The change in volume per atom of 15 point defects in crystals that contain tungsten is calculated one by one with SevenNet-l3i5+D3(BJ) in SevenNet until one comes within 0.10 % of 1.32 %. Earlier calculations give the following distance to the site's neighbours for each of the candidates.

| candidate | crystal structure | defect | mean distance to neighbours (Å) |
|---|---|---|---|
| W3MoS8 | Pmm2 | Br-doped, cell of 24 atoms | 2.587 |
| WSeS | P3m1 | 8.33% As | 2.520 |
| WSe2 | P6_3/mmc | Cl-doped, cell of 24 atoms | 2.512 |
| WMo3S8 | Pmm2 | Sb-doped, cell of 24 atoms | 2.719 |
| W2Mo2Se3S5 | P3m1 | Cl-doped, cell of 36 atoms | 2.492 |
| WMoTe2S2 | P3m1 | P-doped, cell of 24 atoms | 2.417 |
| W4SeS7 | P3m1 | 14.3% Cl | 2.470 |
| WMoTeSe3 | P3m1 | Bi-doped, cell of 24 atoms | 2.811 |
| WMoSe4 | P-6m2 | As-doped, cell of 24 atoms | 2.528 |
| WMo3Se5S3 | P3m1 | 6.67% As | 2.543 |
| W4Te3Se5 | P3m1 | Sb-doped, cell of 36 atoms | 2.748 |
| WS2 | P6_3/mmc | As-doped, cell of 24 atoms | 2.515 |
| W3MoTe2Se6 | Pmm2 | I-doped, cell of 24 atoms | 2.714 |
| WMo3Se4S4 | R3m | Sb-doped, cell of 24 atoms | 2.714 |
| WMoSe2S2 | P3m1 | Sb-doped, cell of 24 atoms | 2.732 |

Since earlier results for point defects in crystals that contain tungsten show a larger distance to the site's neighbours mostly going with a larger change in volume per atom, the distance to the site's neighbours is used to guide the choice.

For the first candidate, As-doped WMoSe4, the calculated change in volume per atom is -0.22 %. The result is too low. Turning to a larger distance to the site's neighbours, the next candidate is I-doped W3MoTe2Se6 (2.714 Å), which gives 0.70 %. With the value too low, a candidate with a larger distance to the site's neighbours follows. Bi-doped WMoTeSe3, whose distance to the site's neighbours is 2.811 Å, gives 3.17 %. According to a straight line through the last two results, a distance to the site's neighbours of about 2.738 Å should meet the target. The closest of the remaining crystals is Sb-doped WMoSe2S2, with 2.732 Å, which gives 1.30 %. With this, the search has found the crystal it was looking for after four runs.